Which of 10 crystals that contain scandium has a density of 6.01 g/cm³, within 0.09 g/cm³? The density is calculated with r2SCAN in VASP, one candidate at a time.

Each candidate's mean atomic mass is known beforehand and given in the table.

```
candidate   structure  mean atomic mass (u)
ScIn3N4         P-43m                    56
ScAl2InN4      P4/mmm                    34
LaLuScAlO6         R3                    48
Y3Sc2Ga3N8         Cm                    42
LuScTa2O8          P2                    59
Sc2InPd         F-43m                    78
ScCdS2Cl         P2/m                    51
ScZnAlO4         Imma                    29
YScAlN3          Amm2                    34
ScSn3        P6_3/mmc                   100
```

Previous calculations on crystals that contain scandium show a tendency for the density to be higher when the mean atomic mass is higher, and this informs the selection. The calculation for YScAlN3, the first candidate, gives a density of 4.66 g/cm³. This is too low, so a crystal with a higher mean atomic mass is taken next: ScIn3N4, whose mean atomic mass is 56 u. It gives 6.02 g/cm³. With the target at 6.01 g/cm³, this result is close enough, and the search concludes with this crystal.